A target volume per atom of 17.27 Å³ for ScTaGe4 (F222), within 0.01 Å³, is approached by varying the strain along [100] under uniaxial stress, with each run computed using PBE in GPAW. No settings other than -0.8, 0, +0.8 and +1.6 % were available for the calculations.

At 0 %, a value of 17.18 Å³ is obtained. The value obtained so far was too low. Since stretching a crystal usually gives it more volume, the search was moved to +1.6 %, where 17.36 Å³ was obtained. A straight line through the last two runs reaches the target at about +0.80 %. The nearest available setting, +0.8 %, gives 17.27 Å³. The target of 17.27 Å³ is thus met within the tolerance, and no further runs were required.